This section seeks the share of N replaced by O for which InN (wurtzite) attains a lattice parameter c of 5.7973 Å, allowing a deviation of 0.0030 Å. The lattice parameter c is calculated with PBE using VASP 6.6.1. Runs were possible at 0, 5.56, 12.5 and 25 % only, and the discussion below is confined to these settings.

At 12.5 %, the initial calculation yields a value of 5.8324 Å. Because the value is too high and one run does not show which way to move, a second setting, 5.56 %, is tried. The result there is 5.8071 Å. The previous step brought the value closer to the target without reaching it. Continuing in the same direction, a run at 0 % yields 5.7908 Å. The search ends without a setting that meets the tolerance. The settings 0 % and 5.56 % are adjacent, and their results enclose the target of 5.7973 Å, but both lie outside the permitted deviation. The closest result is that of 0 %, namely 5.7908 Å. Interpolating linearly between the two gives an estimate of about 2.2 %.